At which strain along [010] under uniaxial stress does the density of BaTiO3 (Amm2) come to 5.667 g/cm³, within 0.007 g/cm³? This question is addressed by PBE calculations performed with VASP 6.6.1. The settings considered here are limited to 0, +1, +2 and +3 %.

The first calculation, at 0 %, gives 5.715 g/cm³.
The result to date is too high. It is established that stretching a crystal usually lowers its density, so the search continues with +2 %, for which a value of 5.617 g/cm³ is obtained.
A linear estimate based on the last two runs places the target near +1.0 %. The closest setting available is +1 %, which yields 5.667 g/cm³.
The result agrees with 5.667 g/cm³ to within the tolerance, so the search ends here, after three runs in total.